Among 11 crystals that contain aluminium, we look for one with an effective hole mass of 1.0 mₑ, to within 0.1 mₑ. Candidates are calculated one after another with PBEsol in SIESTA. The geometries are those obtained by relaxing each crystal with r2SCAN.

Earlier calculations give the minimum direct gap of each candidate:

| candidate | minimum direct gap (eV) |
|---|---|
| Al5As3P2 (Imm2) | 1.244 |
| Al2Ga6AsP7 (P3m1) | 1.292 |
| TaNbAl2O8 (Cm) | 3.811 |
| YSc3Al2O9 (P3m1) | 3.055 |
| HfAl2PbO6 (R32) | 3.134 |
| BaZrAl2O6 (P2_1/c) | 3.987 |
| Al3BN4 (Cm) | 3.511 |
| LaScAl2O6 (I-42m) | 3.024 |
| Sc2AlIn3N6 (C2/m) | 1.985 |
| Sc2AlIn2N5 (R3m) | 1.476 |
| Al8As5P3 (P2) | 1.359 |

Earlier results for crystals that contain aluminium show that those with a larger minimum direct gap mostly have a larger effective hole mass. This guides the choice of the next candidate.

The calculation for Sc2AlIn3N6, the first candidate, gives 0.5 mₑ.

Too low, so we move to a larger minimum direct gap. For LaScAl2O6, with 3.024 eV, the result is 1.0 mₑ.

Its value matches the target of 1.0 mₑ within the tolerance, so this is the crystal we were looking for.